**The mean nearest-neighbour distance of Si3GeSnC3 (Cm) as we varied the share of Si replaced by Pb**

We wanted to find the share of Si replaced by Pb at which Si3GeSnC3 (Cm) had a mean nearest-neighbour distance of 2.10 Å, give or take 0.01 Å. For that we ran PBEsol in GPAW. Only the settings 0, 33.3, 66.7 and 100 % are admissible for the calculations.

At 100 %, the starting point, the calculation gave 2.28 Å.

That first run, at the outermost setting, gave a value that was too high. Nothing lay past it, so we went the other way to 66.7 %, and the result was 2.10 Å.

This result was close enough to the target of 2.10 Å, and the search ended after two runs.